## Minimum direct gap of Sc2GeTe3Se (Imm2) as a function of biaxial strain in the (100) plane

For Sc2GeTe3Se (Imm2), the biaxial strain in the (100) plane is varied until the minimum direct gap lies within 0.01 eV of 0.25 eV. The minimum direct gap at each setting is calculated with BLYP in SIESTA. Crystal structures were taken from earlier PBEsol relaxations. Runs are available only at -2.25, -1.5, -0.75 and 0 %.

The search starts at 0 %, where the value is 0.30 eV. The starting run, at the edge of the range, returned a value above the target. This leaves settings on a single side. The run with −1.5 % follows and yields 0.24 eV. This is within the tolerance, and the search ends.